**Finding the biaxial strain in the (0001) plane that gives Mg (hcp) the wanted volume per atom**

The task was to determine the biaxial strain in the (0001) plane that brings the volume per atom of Mg (hcp) to 22.97 Å³ within 0.03 Å³. I used r2SCAN in the unnamed code for this. Runs are possible only at the following settings: 0, +0.5, +1 and +1.5 %.

The first run, at +0.5 %, gave 22.78 Å³.

With the result too low, I relied on the fact that stretching a crystal usually gives it more volume. That points towards +1.5 %, which gave 23.10 Å³.

A linear estimate based on the last two runs gives about +1.09 %, so I took the nearest available setting, +1 %. It gave 22.95 Å³.

With this result the target is met within the tolerance, after three runs.